# Search among crystals that contain aluminium for a target band gap

Objective: identify which of 9 crystals that contain aluminium has a band gap of 1.126 eV, within 0.080 eV. The band gap is calculated for one candidate at a time with LDA in GPAW. Atomic positions and cell parameters were taken from a preceding r2SCAN+D3(BJ) relaxation.

The mean atomic mass of each candidate is already known and is listed below.

| candidate | structure | mean atomic mass (u) |
|---|---|---|
| AlB7N8 | Cm | 13 |
| TaAlSe4 | P-6m2 | 87 |
| Al4PN3 | P-6m2 | 23 |
| Al3InSe4 | Cm | 64 |
| AlIn7Se8 | Cm | 91 |
| AlIn7S8 | Cm | 68 |
| AlIn7Te8 | Cm | 116 |
| AlB3N4 | Imm2 | 14 |
| AlCl3 | C2/m | 33 |

The choice is guided by earlier results for crystals that contain aluminium: in these, the band gap is mostly smaller where the mean atomic mass is higher.

The first candidate is AlIn7Se8. Its band gap is 0.379 eV. The value is too low. AlIn7S8, with its lower mean atomic mass of 68 u, is calculated next and yields 0.807 eV. Below target. Selecting a lower mean atomic mass: AlCl3, mean atomic mass 33 u, result 5.118 eV. Assuming a linear relation between the last two points gives 65 u. The remaining candidate closest to this in mean atomic mass is Al3InSe4 (64 u). Its value is 1.082 eV. This crystal is the one sought, and the search ends.